The lattice parameter c of ZnCdSeS (Pmm2) depends on the pressure. We look for the setting that gives 5.707 Å, within 0.002 Å. Each run uses Stillinger-Weber in LAMMPS. Our data set gives results at 0, 0.5, 1 and 1.5 GPa only.

The first run, at 0 GPa, gives 5.734 Å.

Here pressure usually shortens the lattice parameters. Our result is too high, so 0.5 GPa is the sensible next step. It yields 5.721 Å.

We draw a straight line through the last two results. It hits the target near 1.04 GPa. We run at 1 GPa, the closest setting, and get 5.708 Å.

This meets the target of 5.707 Å. The search ends.